For ZnHgS2 (P3m1), the pressure was sought at which the lattice parameter a equalled 3.95 Å to within 0.01 Å. The lattice parameter a was calculated with PET-OMat-S using UPET 0.3.1. Only the settings 0, 1, 2 and 3 GPa were accessible to the calculations.

Starting at 0 GPa, the calculation gave a value of 4.02 Å.

The current value was too high, and because pressure usually shortens the lattice parameters, the search turned to the side this implied. At 1 GPa the result was 4.00 Å.

The last two results, joined by a straight line, pointed to roughly 3.5 GPa. Since 3 GPa was the nearest available setting, the run was made there, giving 3.95 Å.

This met the target of 3.95 Å within the tolerance, and no further runs were made.

All runs from the preceding account are collected in the table below, in chronological order.

```
pressure (GPa),a (Å)
0,4.02
1,4.00
3,3.95
```